# Screening crystals of three elements for a target volume per atom

Which of 10 crystals of three elements has a volume per atom of 17.620 Å³, within 0.700 Å³? This was determined by calculating the volume per atom of one candidate at a time in the unnamed plane-wave code with r2SCAN+rVV10. The known values of mean atomic mass for all candidates are given in the following table.

<table>
<tr><th>candidate</th><th>structure</th><th>mean atomic mass (u)</th></tr>
<tr><td>Sr2TiO4</td><td>I4/mmm</td><td>41.01</td></tr>
<tr><td>Al2GaAs3</td><td>Cmc2_1</td><td>58.08</td></tr>
<tr><td>TiNbS4</td><td>P-6m2</td><td>44.84</td></tr>
<tr><td>In4Se3S</td><td>R3m</td><td>91.03</td></tr>
<tr><td>ZrGe3O8</td><td>Cmmm</td><td>36.43</td></tr>
<tr><td>SnSiO4</td><td>Cmmm</td><td>35.13</td></tr>
<tr><td>CdSnTe2</td><td>P-6m2</td><td>121.58</td></tr>
<tr><td>NbGaO4</td><td>C2/m</td><td>37.77</td></tr>
<tr><td>VMoS4</td><td>C2/m</td><td>45.86</td></tr>
<tr><td>NbSi2C3</td><td>P3m1</td><td>30.85</td></tr>
</table>

Since earlier results for crystals of three elements show that a larger volume per atom is mostly found together with a higher mean atomic mass, the candidates were chosen accordingly.

1. Starting with Sr2TiO4, a value of 13.468 Å³ is found.
2. To bring the result up, Al2GaAs3 was tried, having a higher mean atomic mass of 58.08 u. It gives 22.659 Å³.
3. From a straight line through the two most recent results, a mean atomic mass of about 48.72 u is expected to meet the target. VMoS4, with 45.86 u, is nearest among those left and yields 17.503 Å³.

This crystal is thus the one that was sought, found after three runs.